The aim was to find the biaxial strain in the (10-10) plane at which the density of TaMoN2 (P6_3/mmc) reached 11.85 g/cm³, within 0.02 g/cm³. This was answered with MACE-MPA-0 calculations in MACE. No runs were possible between or beyond the listed settings, which were -1.5, -0.75, 0, +0.75 and +1.5 %.

At 0 %, the first run gave 11.95 g/cm³. The next setting, +0.75 %, was chosen on the side indicated by the fact that stretching a crystal usually lowers its density, as the value so far was too high. It gave 11.84 g/cm³. With this the target was reached within the tolerance. The search took two runs in total.